For Co2Ni2PdPt3 (Pmm2), we look for the biaxial strain in the (100) plane that gives a density of 14.47 g/cm³ within 0.02 g/cm³. Each run is a calculation with MACE-MPA-0 in MACE 0.3.16. Calculations can be carried out only at the following settings: -3, -2, -1 and 0 %.

The first run, at 0 %, gives 14.22 g/cm³. Because the current value is too low and stretching a crystal usually lowers its density, the setting is moved accordingly. The run at -1 % gives 14.34 g/cm³. The last two runs suggest, by a linear estimate, a setting of about -2.1 %. The closest one available is -2 %, and it yields 14.46 g/cm³. This agrees with the target of 14.47 g/cm³ within the tolerance, which concludes the search after three runs.